Goal: find the biaxial strain in the (001) plane that brings the net spin moment per atom of Al4CoNiPt2 (I4mm) to −0.001 μB, give or take 0.005 μB. Method: PBEsol, code: VASP 6.6.1. Runs are possible only at -2, -1, 0, +1 and +2 %.

The first run, at 0 %, gives 0.074 μB.

We are above the target and do not yet know which way to move. So the next run is at +2 %, which gives 0.102 μB.

Wrong direction. So we turn around and try −1 %, which gives 0.032 μB.

The linear estimate from the two latest results is about −2.4 %. At −2 %, the nearest available setting, the result is 0.000 μB.

That is within the tolerance, so the search ends here.